A search was made for the strain along a shortest lattice vector under uniaxial stress that brought the band gap of InS (single layer) to 1.71 eV, within 0.01 eV, using calculations with PBEsol in ABINIT. Runs were possible only at the following settings: -2.4, -1.2, 0, +1.2 and +2.4 %.

The first run, at 0 %, gave 1.88 eV. The value was above the target. To establish the direction of change, a second run was made at +2.4 %, and it gave 1.71 eV. This met the target of 1.71 eV within the tolerance, and no further runs were made.